The question here is which of 13 crystals of four elements has a minimum direct gap of 3.34 eV, within 0.20 eV. We calculate the minimum direct gap one candidate at a time, with HSE06@PBE in GPAW 26.7.0. The structures used here were relaxed beforehand with r2SCAN.

Each candidate's mean atomic mass is available from the outset and is listed below.

| candidate | structure | mean atomic mass (u) |
|---|---|---|
| CsAuC2N2 | R-3 | 64 |
| HfSiGe4N8 | R3m | 44 |
| NaMgBO3 | C2/c | 18 |
| Al4In2Sb3As3 | Cm | 77 |
| Al2Ga3InAs6 | Cm | 69 |
| LaLuAl2O6 | P-3m1 | 46 |
| Cs2LiYCl6 | Fm-3m | 57 |
| Na2ZnSiO4 | C222_1 | 25 |
| LaTa2AlS8 | C2 | 65 |
| ZnCd2SeS2 | I-4m2 | 72 |
| SrCaSn2O6 | Fm-3m | 46 |
| Cs2NaAlF6 | Fm-3m | 43 |
| Zn2SiSnO6 | R3 | 37 |

Earlier results for crystals of four elements show that those with a higher mean atomic mass mostly have a smaller minimum direct gap. This guides which candidate to try next.

To begin, we calculate Na2ZnSiO4 and obtain 5.21 eV. Too high, so we pick a candidate with a higher mean atomic mass. Zn2SiSnO6 has 37 u and gives 4.05 eV. A straight line through the last two results puts the target at a mean atomic mass of about 44 u. Of the candidates left, HfSiGe4N8 comes nearest with 44 u, and it gives 3.16 eV. That matches 3.34 eV within the tolerance, so this crystal is the one, found after three runs.